At which pressure does the lattice parameter a of Li2TaSbO6 (P4/m) reach 5.2759 Å, within 0.0070 Å? To answer this, calculations with PBE in Quantum ESPRESSO are run at several settings. The calculations, however, can only be carried out at 0, 3, 6 and 12 GPa, and at no other settings.

At 0 GPa, the initial run gives a value of 5.4130 Å. The result up to this point is too high. It is known that pressure usually shortens the lattice parameters, so the setting has to be shifted accordingly, and with 3 GPa the calculation gives 5.3741 Å. A straight line through the last two runs reaches the target at about 10.6 GPa. The nearest available setting is 12 GPa, and there the result is 5.2764 Å. That is within the tolerance around the target of 5.2759 Å, which brings the search to an end.

The following table brings together all of these runs and keeps them in the order in which they were made.

\begin{tabular}{lr}
\hline
pressure (GPa) & a (Å) \\
\hline
0 & 5.4130 \\
3 & 5.3741 \\
12 & 5.2764 \\
\hline
\end{tabular}